**Finding the strain along [0001] under uniaxial stress that gives In2SbAs (P3m1) a chosen volume per atom**

At which strain along [0001] under uniaxial stress does the volume per atom of In2SbAs (P3m1) come to 32.44 Å³, within 0.06 Å³? We answer this with PBE calculations in GPAW. We can run the calculation at -3, -1.5, 0, +1.5 and +3 %, and at no other setting.

We start at 0 %. The result is 32.70 Å³. The value so far is too high. We know that stretching a crystal usually gives it more volume. The next setting is therefore -3 %. It gives 32.16 Å³. Draw a straight line through the last two points. It meets the target near -1.4 %. At -1.5 %, the closest setting, we get 32.42 Å³. That lies within the tolerance. The search took three runs.